**On the pressure required for a target lattice parameter a in KNaAl2Ge2 (P4mm)**

Calculations with r2SCAN in GPAW 26.7.0 serve to establish the pressure at which KNaAl2Ge2 (P4mm) attains a lattice parameter a of 4.1015 Å, within 0.0080 Å. The available runs are restricted to the settings 0, 2, 4, 6 and 8 GPa.

The first run, at 0 GPa, gives 4.2156 Å.

As the current value is too high and pressure usually shortens the lattice parameters, the search moves to 2 GPa. The result there is 4.1737 Å.

The last two results, joined by a straight line, reach the target at roughly 5.4 GPa. At 6 GPa, the nearest available setting, the result is 4.0969 Å.

With this result the target of 4.1015 Å is met within the tolerance, and the search ends.